This record follows a search for the share of Ge replaced by Sn that brings the volume per atom of Ge (diamond) to 35.043 Å³, within 0.600 Å³. All runs used PBEsol in VASP. Results can be looked up for the settings 0, 25, 50, 87.5 and 100 %, but not for any intermediate setting.

The first run, at 87.5 %, gives 33.451 Å³. Too low. Since one point says nothing about the direction, we make a second run at 100 %, which gives 35.063 Å³. That is close enough to the target of 35.043 Å³, and the search ends after two runs. For an exact value of 35.043 Å³, interpolation between the runs gives about 99.8 %.